The aim here is to find the pressure at which NiCu4AgSn2 (R3m) attains a volume per atom of 14.33 Å³, to within 0.04 Å³. The answer comes from calculations with WC, run in SIESTA. Within this study, a crystal can be computed at 0, 2, 4 and 8 GPa only.

At 0 GPa, the starting point, the calculation returns 14.40 Å³.

It is well established that pressure lowers the volume per atom. As the current result was too high, the setting 2 GPa was the sensible next choice, and it returned 14.21 Å³. The target of 14.33 Å³ lies between the results for 0 GPa and 2 GPa, two settings that sit next to each other, and both fall outside the tolerance. The better of them is 0 GPa, with 14.40 Å³. Were a setting between them available, linear interpolation indicates it would lie near 0.7 GPa.